The task for ZrPtS4 (P2/m) is to find the strain along [010] under uniaxial stress that brings its band gap to 0.552 eV, within 0.006 eV, using PBE+D3(BJ) calculations in VASP 6.6.1. Available settings for the runs: -2, -1, 0, +1 and +2 %, and no others.

Run 1, at 0 %, comes out at 0.589 eV.
That is too high, and one run does not show which way to move, so a second run goes at -1 %. It gives 0.616 eV.
A straight line through the last two runs reaches the target near +1.4 %. The nearest available setting is +1 %, which gives 0.556 eV.
This meets the tolerance. Search finished.